**Searching crystals that contain barium for a wanted maximum zone-centre phonon frequency without LO shift**

Which of these 12 crystals that contain barium has a maximum zone-centre phonon frequency without LO shift of 198.3 cm⁻¹, within 20.0 cm⁻¹? The maximum zone-centre phonon frequency without LO shift is calculated with vdW-DF-cx in SIESTA, one candidate at a time. Earlier calculations have already provided the volume per atom for all candidates. They are:

| candidate | structure | volume per atom (Å³) |
|---|---|---|
| BaTiO3 | cubic perovskite | 12.659 |
| BaSrF4 | P4/nmm | 17.944 |
| BaHf2PbO6 | Amm2 | 14.336 |
| Ba2Cl2O | Ibam | 28.335 |
| Ba2CuO2F | R-3m | 21.511 |
| BaMgGe | half-Heusler | 32.264 |
| BaCu2S2 | I4/mmm | 18.807 |
| BaIn | CsCl type | 37.182 |
| Ba3Mo2O7 | I4/mmm | 14.498 |
| BaSe3 | P-42_1m | 27.376 |
| BaCaHf2O6 | Amm2 | 14.088 |
| Ba2Br2O | Ibam | 30.781 |

For crystals that contain barium, earlier results point to a rule: a larger volume per atom usually means a lower maximum zone-centre phonon frequency without LO shift. That guides the choice of candidates.

1. First up is Ba3Mo2O7. Its maximum zone-centre phonon frequency without LO shift comes out at 611.5 cm⁻¹.
2. Too high. We move to a larger volume per atom and try Ba2Cl2O (28.335 Å³), which gives 432.8 cm⁻¹.
3. Since that is too high, we pick BaIn, whose volume per atom is larger at 37.182 Å³. Its result is 96.7 cm⁻¹.
4. Drawing a straight line through the last two points, the target should sit near a volume per atom of 34.508 Å³. BaMgGe is nearest among those left, with 32.264 Å³, and comes out at 189.8 cm⁻¹.

This is the crystal the search was after, found after four runs.